Runs with PBEsol in Quantum ESPRESSO are used to pin down the biaxial strain in the (001) plane at which the Young's modulus of BeSO4 (I-4) equals 70.3 GPa, to within 0.4 GPa. Only -2, -1, 0, +1 and +2 % are on offer as run settings.

First run at 0 %: 73.9 GPa.
That is too high, and one run does not show which way to go, so a second run is made at +2 %. It gives 70.4 GPa.
That is within the tolerance of the target, so the search stops here after two runs.